The shear strain between [11-20] and [1-100] at which the mean nearest-neighbour distance of In2S3 (R-3c) reaches 2.552 Å within 0.001 Å is sought. It is determined by PBEsol calculations with VASP. Calculations can be carried out only at 0, +1.8, +3.6 and +5.4 %.

The first run, at 0 %, gives 2.558 Å.
A result above the target was obtained at the very first setting, which lay at one end of the range. Only one direction was therefore left open, and +3.6 % was run next, giving 2.546 Å.
A linear estimate from the last two runs puts the target near +1.8 %. At +1.8 %, the closest setting available, 2.552 Å is obtained.
The target of 2.552 Å is thus met within the tolerance, and the search is concluded after three runs.